## Among crystals of space group Pm that contain nitrogen, one with the right volume per atom

The goal is a crystal with a volume per atom of 9.33 Å³, within 0.50 Å³, from a pool of 9 crystals of space group Pm that contain nitrogen. Calculations with GFN1-xTB, run in tblite, check the candidates one by one. We already have the mean atomic mass of each crystal, as listed here.

\begin{tabular}{lr}
\hline
candidate & mean atomic mass (u) \\
\hline
ZrHfSi4N8 & 35.29 \\
AlGa5As5N & 63.68 \\
ScGa3In2N6 & 47.32 \\
B8PN7 & 13.47 \\
In4As2PN & 81.76 \\
Si4GeSnN8 & 29.70 \\
B4AsPN2 & 22.14 \\
Si5SnN8 & 26.51 \\
HfSi4PbN8 & 43.58 \\
\hline
\end{tabular}

The search is guided by earlier results for crystals of space group Pm that contain nitrogen, in which a higher mean atomic mass usually came with a larger volume per atom. We begin with B8PN7. Its volume per atom comes out as 6.63 Å³. The value is below the target, so the next choice is B4AsPN2, with a higher mean atomic mass of 22.14 u, and it gives 9.37 Å³. That matches the target of 9.33 Å³ within the tolerance, so the search ends with this crystal.